The goal is a lattice parameter c of 3.853 Å, within 0.010 Å, for Rb2BrF (P4/mbm). The setting to adjust is the pressure, and each run uses PBE in CP2K. You may choose from 0, 2, 4 and 8 GPa, and no other settings are possible.

Starting at 0 GPa, the result is 3.954 Å.
So far the result is too high, and it is known that pressure usually shortens the lattice parameters. The search therefore continues with 2 GPa and obtains 3.847 Å.
The target of 3.853 Å is now met within the tolerance, and the search is complete.
If one interpolates between the runs, 3.853 Å itself falls at about 1.89 GPa.